We're looking among 14 crystals that contain molybdenum for one with a minimum direct gap of 2.999 eV, give or take 0.030 eV. Each candidate is calculated with PBEsol in GPAW 26.7.0, one after the other. Just so it's clear, the relaxation of the structures was done earlier, with PBE+D3(BJ).

The mean atomic mass of every candidate is known in advance, so here it is.

| candidate | structure | mean atomic mass (u) |
|---|---|---|
| WMoSe2S2 | Cm | 84 |
| Mo4Se3S5 | Pm | 65 |
| W3MoSe8 | Pmm2 | 107 |
| WMoSe4 | Pmma | 99 |
| WMoSe4 | P-3m1 | 99 |
| Mo2TeSe3 | Pmn2_1 | 93 |
| W2MoSe3S3 | Cm | 89 |
| WMo2S6 | Cm | 63 |
| WMo3SeS7 | P3m1 | 65 |
| Mo2SeS3 | P3m1 | 61 |
| MoTeS | R3m | 85 |
| CdMoTeO6 | P-42_1m | 48 |
| Mo4SeS7 | Cm | 57 |
| WMoTe2Se2 | P-6m2 | 115 |

Earlier results for crystals that contain molybdenum show that those with a higher mean atomic mass mostly have a smaller minimum direct gap. That gives us a way to choose the next candidate.

Let's begin with MoTeS. Its minimum direct gap is 1.498 eV. We're under the target, so the next candidate should have a lower mean atomic mass. CdMoTeO6 has 48 u, and it comes out at 2.993 eV. That is within the tolerance, so this crystal is the one we were looking for, found after two runs.